For La2Zr2O7 (Fd-3m), we look for the share of La replaced by Lu that gives a lattice parameter a of 10.451 Å within 0.020 Å, using PBEsol calculations in the unnamed code. Runs are possible only at 0, 25, 50, 75 and 100 %, and the search therefore stays within this set.

We start at 25 % and obtain 10.645 Å. This is too high, and one run does not show which way to go, so we make a second run at 0 %. It gives 10.737 Å. A straight line through the last two runs reaches the target at about 78 %. The nearest available setting is 75 %, and it gives 10.451 Å. That meets the tolerance, so no further run is needed.

We collect every run from the steps above in the following table, in the order of execution.

```
share replaced (%)   a (Å)
25                  10.645
0                   10.737
75                  10.451
```